A substitution energy of 1.17 eV is wanted, within 0.20 eV. The candidates are 9 bismuth-doped crystals. Each is calculated in turn, with SevenNet-0 in SevenNet. The change in volume per atom of each candidate is known from earlier calculations. The values are listed below.

```
candidate,crystal structure,defect,change in volume (%)
Zn3TeSeS,P3m1,"Bi-doped, cell of 36 atoms",3.0
RhSn2,I4/mcm,"Bi-doped, cell of 24 atoms",1.0
Li2NbOsO6,R-3,"Bi-doped, cell of 40 atoms",2.9
Si7Ge,P3m1,"Bi-doped, cell of 32 atoms",1.5
Cd2SnO4,Pbam,"Bi-doped, cell of 28 atoms",2.3
Sn3PbTe4,Cmmm,"Bi-doped, cell of 32 atoms",0.5
MgCdTe2,P-4m2,"Bi-doped, cell of 32 atoms",0.5
Nb2CN,P-3m1,"Bi-doped, +2% biaxial strain in the (0001) plane, cell of 36 atoms",1.4
Ba2TiRuO6,P4/mmm,"Bi-doped, cell of 40 atoms",4.8
```

Earlier results for bismuth-doped crystals show that those with a larger change in volume per atom mostly have a higher substitution energy. This is used to guide the choice. The first choice is Bi-doped Cd2SnO4, with a result of 2.37 eV. This is too high. So a crystal with a smaller change in volume per atom is taken next: Bi-doped Si7Ge, with 1.5 %. It gives 1.13 eV. The crystal sought has therefore been found.